For ScN (rock salt), we search for the share of Sc replaced by Ga that gives a density of 5.485 g/cm³ within 0.100 g/cm³, using PBE in VASP. The data set contains runs at 0, 25, 50, 75 and 100 % only.

A first run at 0 % returns 4.248 g/cm³. A value that is too low at the outermost setting leaves only one direction open. The search therefore tries 25 % next and obtains 4.820 g/cm³. Drawing a straight line through the last two results, we expect the target at about 54 %. The run at 50 %, the nearest option, yields 5.472 g/cm³. With this result inside the tolerance, the search is complete.